Search among crystals of space group P-6m2 for a crystal with a given formation energy

Which of 8 crystals of space group P-6m2 has a formation energy of −1.7669 eV/atom, within 0.0400 eV/atom? I calculate the formation energy candidate by candidate with HSE06 in the unnamed plane-wave code. The table lists the known mean atomic mass of each candidate.

| candidate | mean atomic mass (u) |
|---|---|
| VMoN2 | 43.7 |
| InAu2Sn | 156.9 |
| NbMoN2 | 54.2 |
| Ti3TaCN3 | 47.3 |
| Al2AsP | 40.0 |
| Na3LiC2O6 | 16.3 |
| WMoN2 | 77.0 |
| TaMoN2 | 76.2 |

In earlier results for crystals of space group P-6m2, the ones with a higher mean atomic mass have mostly shown a higher formation energy. This guides which candidate I try next.

The first candidate is WMoN2, which gives −0.1541 eV/atom. With the result above the target, I go to a lower mean atomic mass and calculate Na3LiC2O6 (16.3 u). It gives −1.7510 eV/atom. This crystal is the one I was looking for, so the search ends here.